The aim is to find the share of Ti replaced by Sn that brings the formation energy of HfTi3O8 (P3m1) to -2.3344 eV/atom, to within 0.0700 eV/atom. Each run is a calculation with MACE-MPA-0 in MACE 0.3.16. Calculations are available only at 0, 33.3, 66.7 and 100 %.

The calculation at 0 %, the first in the series, gives -3.2338 eV/atom. The search began at the end of the range of settings, where the result came out too low. This leaves settings on one side only. With 66.7 % the calculation gives -2.3807 eV/atom. The target is reached within the tolerance, and the search finishes here.